## Which of the crystals that contain cadmium has the volume per atom we need

To find which of 11 crystals that contain cadmium has a volume per atom within 0.400 Å³ of 13.836 Å³, I calculated the candidates in turn with PBE, using Quantum ESPRESSO. Here are the candidates with their mean atomic mass, which I had beforehand:

| candidate | structure | mean atomic mass (u) |
|---|---|---|
| ZrHfCd2O6 | R3 | 59.1 |
| ZnCdGeS4 | Imma | 54.1 |
| Al6Cd4SO12 | I-43m | 36.3 |
| CaCdF4 | Pmmn | 38.1 |
| Cd5Te2Se2S | R3m | 100.7 |
| ZnCdSeS | Pmm2 | 72.2 |
| CdHF | half-Heusler | 44.1 |
| ZnCd2SnO4 | Pmm2 | 59.1 |
| Al2CdSe4 | spinel | 68.9 |
| MgCdS2 | P4/mmm | 50.2 |
| ZnCd3S4 | P-4m2 | 66.4 |

Earlier results for crystals that contain cadmium show that those with a higher mean atomic mass mostly have a larger volume per atom, so I used that to guide my choice.

The first crystal I calculated was Al2CdSe4, which gave 23.549 Å³. Too high. Next I took CaCdF4, whose mean atomic mass is lower (38.1 u), and got 13.804 Å³. So this one fits, and I did not need to look further.